The goal here is to find the pressure at which In2SbAs (P3m1) has a lattice parameter c of 7.23 Å, within 0.01 Å. We answer this with PBEsol, using GPAW. Keep in mind that the settings are fixed in advance. Only 0, 1.5, 3 and 4.5 GPa can be used.

As a starting point, we take 0 GPa. The result is 7.30 Å. We know that pressure usually shortens the lattice parameters. With the current value too high, this points to 1.5 GPa as the next setting, which gives 7.24 Å. This is within the tolerance, so the search ends after two runs.